## Locating a crystal with a set density among crystals that contain silver

Objective: a density of 5.3 g/cm³ ± 0.2 g/cm³ among 9 crystals that contain silver. Method: HSE06 in the unnamed plane-wave code, one candidate per run. The mean atomic mass is already known for all candidates and is listed as follows.

\begin{tabular}{lr}
\hline
candidate & mean atomic mass (u) \\
\hline
In7Ag (P-6m2) & 114.0 \\
CdAg2SiS4 (I-42m) & 60.6 \\
Ag2GeTeS2 (Imm2) & 80.0 \\
In2CuAgTe2Se2 (C2) & 101.8 \\
Al8Ag3Au4Pt (P1) & 95.2 \\
AgAu (Pmmn) & 152.4 \\
AlGaAg2O4 (P-3m1) & 47.1 \\
Ag2SO3 (P2\_1/c) & 49.3 \\
AgTeCN (R3m) & 65.4 \\
\hline
\end{tabular}

Guiding rule, from earlier results for crystals that contain silver: the mean atomic mass and the density mostly rise together, so a higher mean atomic mass points to a higher density.

First candidate: AgAu. Calculated density: 14.4 g/cm³. The value exceeds the target. Next is CdAg2SiS4, which has a lower mean atomic mass (60.6 u). Result: 4.5 g/cm³. A straight line through the two latest points meets the target near a mean atomic mass of 68.0 u, so AgTeCN (65.4 u) is chosen. Result: 3.6 g/cm³. The result for AgTeCN moved away from the target, against the rule of thumb. Mean atomic mass is therefore not the only factor. The search continues. Since the result is below target, Ag2GeTeS2 is chosen for its higher mean atomic mass of 80.0 u. It gives 5.2 g/cm³. That matches the target of 5.3 g/cm³, so this crystal is the one sought. The search is complete after four runs.